Exercise: the mean nearest-neighbour distance of Hf3Nb3C4 (P3m1) as a function of the pressure

Problem: at which pressure does the mean nearest-neighbour distance of Hf3Nb3C4 (P3m1) reach 2.185 Å, within 0.001 Å? We answer this with PBEsol calculations in GPAW 26.7.0. Calculations are available only at the following settings: 0, 2.5, 5 and 7.5 GPa.

A first calculation at 0 GPa returns 2.192 Å. Physics tells us that pressure usually brings the atoms closer together. With the current value too high, the search moves to 5 GPa, which gives 2.180 Å. A straight line through the last two runs reaches the target at about 2.9 GPa. The nearest available setting is 2.5 GPa, which gives 2.186 Å. That value lies close enough to the target of 2.185 Å, and the search stops after three runs.